### Finding the strain along [1-100] under uniaxial stress that gives Ga3InTe4 (P3m1) the wanted transverse strain

For Ga3InTe4 (P3m1), we search for the strain along [1-100] under uniaxial stress that gives a transverse strain of 0.525 %, within 0.050 %. Each run uses PBE+D3(BJ) in GPAW. The workflow accepts only -2, -1, +1 and +2 % as settings, so the answer has to come from this list.

We begin with +2 %, which gives −0.514 %. So far the result is too low. We know that a crystal that is stretched in one direction usually shrinks across it, so the next run uses +1 % and gives −0.254 %.

A straight line through the last two points meets the target at roughly −2.0 %. At −2 %, the nearest setting, we get 0.514 %. This lies within the tolerance, so the search stops here after three runs.